## Films that contain gallium screened by band gap

This search looked for a crystal among 10 films that contain gallium whose band gap came to 1.1 eV within 0.1 eV, calculating each candidate in turn with r2SCAN in the unnamed code.

Earlier calculations had already given the mean nearest-neighbour distance of every candidate. These values were as follows.

| candidate | crystal structure | film | mean nearest-neighbour distance (Å) |
|---|---|---|---|
| ZnGaCuIr(100) | I-4m2 | 9.5 Å | 2.54 |
| AlGa4InN6(010) | Cm | 9.8 Å | 1.90 |
| GaN(110) | zinc blende | 14.6 Å | 1.92 |
| AlGa2In2P5(010) | Cm | 7.9 Å | 2.38 |
| GaIn2As3(11-20) | P3m1 | 10.7 Å | 2.53 |
| Li3AlGa2Se3S3(010) | Cm | 16.5 Å | 2.41 |
| GaIn3Te4(100) | I-42m | 8.3 Å | 2.85 |
| ScGa3C3(11-20) | P-6m2 | 5.1 Å | 1.98 |
| TiGa3(111) | Cu3Au type | 11.4 Å | 2.70 |
| ZnGaAgSe3(010) | Cm | 6.0 Å | 2.41 |

For films that contain gallium, earlier results showed that the band gap was mostly smaller where the mean nearest-neighbour distance was larger. The search made use of this. GaIn3Te4(100) was calculated first and gave 0.8 eV. The value lay below the target. TiGa3(111), with a smaller mean nearest-neighbour distance of 2.70 Å, was calculated next and gave 0.0 eV. With TiGa3(111), the result went the wrong way despite the rule of thumb, which showed that the mean nearest-neighbour distance alone did not settle the matter. The search was continued. A result that low called for a smaller mean nearest-neighbour distance. The next candidate, AlGa2In2P5(010), with a mean nearest-neighbour distance of 2.38 Å, gave 1.6 eV. Following a straight line through the two latest results, the target lay at a mean nearest-neighbour distance of about 2.48 Å. GaIn2As3(11-20), at 2.53 Å, was the nearest of those left and gave 1.1 eV. The result matched the target of 1.1 eV within the tolerance, so this crystal was the one sought.